# A crystal with the wanted Debye temperature among crystals of space group R3 that contain oxygen

Which of these 15 crystals of space group R3 that contain oxygen has a Debye temperature of 208 K, within 20 K? The Debye temperature is calculated with SevenNet-0 in SevenNet, one candidate at a time. Here is the volume per atom for each candidate, taken from earlier calculations.

| candidate | volume per atom (Å³) |
|---|---|
| ScFeBi2O6 | 13.45 |
| Mg2SiSnO6 | 10.37 |
| La2RuBiO6 | 15.32 |
| ScAl2InO6 | 10.32 |
| ScAlSnPbO6 | 12.37 |
| CsKPbH6O6 | 12.59 |
| Cd2SiGeO6 | 11.28 |
| Mg2HfSnO6 | 11.64 |
| Na2TaNbO6 | 12.39 |
| Sc3AlO6 | 11.07 |
| ScAl3O6 | 9.45 |
| Ni3SeO6 | 10.13 |
| NiSnBi2O6 | 13.63 |
| LuAlGa2O6 | 10.48 |
| Li2Ta3NbAg2O12 | 11.99 |

Among crystals of space group R3 that contain oxygen, a larger volume per atom has mostly gone with a lower Debye temperature in earlier results, and the search uses that as a guide.

First up is Li2Ta3NbAg2O12. Its Debye temperature comes out at 359 K.

Too high. We move to a larger volume per atom and try ScFeBi2O6 (13.45 Å³), which gives 320 K.

Since that is too high, we pick NiSnBi2O6, whose volume per atom is larger at 13.63 Å³. Its result is 299 K.

The result is above the target, so the next candidate should have a larger volume per atom. La2RuBiO6, with 15.32 Å³, comes out at 217 K.

La2RuBiO6 meets the target with 217 K, after four runs.